Among 12 single layers, one is sought whose effective hole mass is 0.34 mₑ, within 0.04 mₑ. Each candidate is calculated in turn, using LDA in SIESTA 5.4.2. The structures used here come from an earlier relaxation with PBE+D3(BJ). Below, the minimum direct gap of each candidate is given. All values stem from earlier calculations.

| candidate | minimum direct gap (eV) |
|---|---|
| PtSnSe2S2 | 1.17 |
| Bi2S2O | 0.87 |
| WMo2Se3S3 | 1.69 |
| Sb4Te3S3 | 1.01 |
| In4Se3S | 1.73 |
| GeSn3Se7S | 0.52 |
| ZrSnSe3S | 0.95 |
| In4TeSeS2 | 1.33 |
| Sn2SeS3 | 1.03 |
| Bi2Te3 | 1.30 |
| BiSbS3 | 1.30 |
| W2SeS3 | 1.84 |

Earlier work on single layers gives a rule. A larger minimum direct gap mostly means a larger effective hole mass. The search follows this rule.

First, In4Se3S is calculated. The result is 3.30 mₑ. The result is too high. The next candidate is GeSn3Se7S, with a smaller minimum direct gap of 0.52 eV. It gives 0.34 mₑ. This is the crystal that was looked for. The search ends here.